We search 11 crystals of space group I-4m2 that contain phosphorus for a crystal with an estimated Vickers hardness of 7.53 GPa, accepting deviations up to 0.40 GPa. Each candidate is calculated separately with PET-MAD-S 1.6 in UPET.

The table below gives, for each candidate, the bulk modulus obtained in earlier calculations.

| candidate | bulk modulus (GPa) |
|---|---|
| AlGa2P3 | 78.8 |
| GaIn2P3 | 68.8 |
| AlB2P3 | 126.6 |
| Ga5As4P | 65.3 |
| Al5As2P3 | 73.9 |
| AlIn2SbP2 | 61.3 |
| Al5As4P | 69.8 |
| In5As4P | 57.1 |
| In5SbAs2P2 | 56.0 |
| GaB2P3 | 135.0 |
| Al3As2P | 70.9 |

Earlier results for crystals of space group I-4m2 that contain phosphorus show that those with a higher bulk modulus mostly also have a higher estimated Vickers hardness, and this guides the choice of the next candidate.

The search starts with Al5As2P3, whose estimated Vickers hardness is calculated to be 6.69 GPa. Because the last result is too low, we move to AlGa2P3, whose bulk modulus of 78.8 GPa is higher. The calculation yields 7.31 GPa. That agrees with the target of 7.53 GPa closely enough, so this is the crystal in question, and the search stops.